This entry records a search for the strain along [0001] under uniaxial stress at which Ti3Co3Si2Ge (P-6) attains a volume per atom of 13.25 Å³ to within 0.01 Å³, using SevenNet-0 in SevenNet. For this question the available runs cover -1.5, 0, +1.5 and +3 % only.

Starting at +3 %, the calculation gives 13.29 Å³. Given that stretching a crystal usually gives it more volume, a result that is too high calls for a move toward +1.5 %. The run there gives 13.25 Å³. The value is close enough to the target of 13.25 Å³, which ends the search after two runs.